This section searches 10 films with (110) faces for an electron affinity of 2.94 eV, with a tolerance of 0.09 eV. The electron affinity is calculated for each candidate in turn, with HSE06@PBE in GPAW. The geometries come from an earlier relaxation with PBEsol.

The candidates and their band gap, as found in earlier calculations, are as follows.

\begin{tabular}{lrrr}
\hline
candidate & crystal structure & film & band gap (eV) \\
\hline
CsCl(110) & CsCl type & 17.3 Å & 5.7 \\
MgO(110) & – & 10 Å, Mg at the surface & 3.7 \\
LiAgCl2(110) & P4/mmm & 8.0 Å & 2.9 \\
Lu2Si2O7(110) & C2/m & 15.8 Å & 6.0 \\
Pb5TeS4(110) & I4/m & 20.1 Å & 1.0 \\
MgZnO2(110) & P4/mmm & 8.5 Å & 3.0 \\
NaCl(110) & rock salt & 11.9 Å & 5.7 \\
HfGeTe4(110) & Cmc2\_1 & 11.5 Å & 1.1 \\
InP(110) & zinc blende & 22.8 Å & 1.6 \\
LiGaS2(110) & Pna2\_1 & 10.1 Å & 3.0 \\
\hline
\end{tabular}

Among films with (110) faces, a larger band gap has mostly gone with a smaller electron affinity in earlier results, and the search uses this as a guide.

The search starts with HfGeTe4(110), whose electron affinity comes out as 3.90 eV.

Too high, so MgZnO2(110) is tried next, with a larger band gap of 3.0 eV. Its result is 2.88 eV.

That matches the target of 2.94 eV, and the search stops with this crystal.